Using r2SCAN in GPAW, runs on SiC (P3m1) are made at several values of biaxial strain in the (10-10) plane until the band gap comes to 2.062 eV, within 0.010 eV. No settings other than 0, +0.5, +1 and +1.5 % could be computed in this series.

At 0 %, the result was 2.205 eV.

Because the first run was made at the extreme setting and its result was too high, the search can proceed in one direction only. The run at +1 % followed and gave 2.065 eV. This result falls within the accepted tolerance around the target of 2.062 eV. No further setting was tested.